Calculations with SCAN in VASP 6.6.1 are performed on one candidate at a time to find which of 16 crystals of space group R3m has a minimum direct gap of 1.737 eV, within 0.100 eV. The geometries used here had been obtained beforehand by relaxation with r2SCAN. The mean atomic mass is already known for each candidate and is listed in the following table.

| candidate | mean atomic mass (u) |
|---|---|
| AlIn4As3P2 | 77.3 |
| ZnCdO2 | 52.4 |
| ZrSiC2 | 35.8 |
| AlGaAsP | 50.7 |
| Zn3Cd2Te4Se | 101.0 |
| Si9Ge | 32.5 |
| K4MgAsP | 40.9 |
| GaInAsP | 72.6 |
| Al5B2As7 | 48.6 |
| ZnAlSbS | 61.5 |
| ScZn3InO6 | 41.1 |
| CaAlSbS | 55.2 |
| Al5B2N7 | 18.2 |
| GaSbAsP | 74.3 |
| ZrGeC2 | 47.0 |
| Si6SnC7 | 26.5 |

Among crystals of space group R3m, a higher mean atomic mass has been found in earlier results to go mostly with a smaller minimum direct gap, and the selection was guided accordingly.

The first candidate is GaInAsP, for which a minimum direct gap of 0.165 eV is obtained.

The value is too low, and K4MgAsP, having a lower mean atomic mass of 40.9 u, is therefore examined. It gives 0.885 eV.

To raise the result, a crystal with a lower mean atomic mass is selected: Si6SnC7 (26.5 u). Its calculation yields 2.715 eV.

A linear estimate from the two most recent results suggests a mean atomic mass of roughly 34.2 u. The closest candidate left is ZrSiC2, at 35.8 u, which yields 1.299 eV.

The last two results, joined by a straight line, indicate a mean atomic mass of approximately 32.9 u. The candidate closest to this, Si9Ge (32.5 u), gives 1.775 eV.

The target of 1.737 eV is reached within the tolerance, and the search was completed after five runs with this crystal.